The aim is to find the share of S replaced by Te that gives CaS (rock salt) a shear modulus of 34.2 GPa, within 0.7 GPa. This is worked out with a series of calculations using PET-OMAD-S in UPET 0.3.1. Only 0, 25, 50 and 100 % are available as settings for the runs.

The first run, at 50 %, gives 30.6 GPa. That is too low, and a single run does not show which way to go, so the next run is at 100 %. It gives 25.6 GPa.

The linear estimate from the last two runs is about 14 %. The nearest setting to that is 25 %, and the run there gives 34.6 GPa. With this result inside the tolerance, the search is complete after three runs.